The search looks for the biaxial strain in the (001) plane that brings the volume per atom of SiC (zinc blende) to 10.253 Å³ within 0.010 Å³, using PET-MAD-S 1.6 calculations in UPET 0.3.1. The available settings are -1, -0.5, 0, +0.5 and +1 %. Runs at other settings are not possible.

At 0 %, the first calculation gives 10.347 Å³. The current value is too high. Since stretching a crystal usually gives it more volume, the next run uses −1 %, which gives 10.213 Å³. The last two runs give a linear estimate of about −0.70 %, so the next run is at −0.5 %, the nearest available setting. It gives 10.280 Å³. The search ends without a match: the results for −1 % and −0.5 %, adjacent settings, lie on either side of 10.253 Å³, yet both miss the tolerance. −0.5 % comes closest, giving 10.280 Å³. Interpolating linearly between them gives about −0.70 %.

All runs from the steps above are collected here in the order of execution.

| strain (%) | volume per atom (Å³) |
|---|---|
| 0 | 10.347 |
| −1 | 10.213 |
| −0.5 | 10.280 |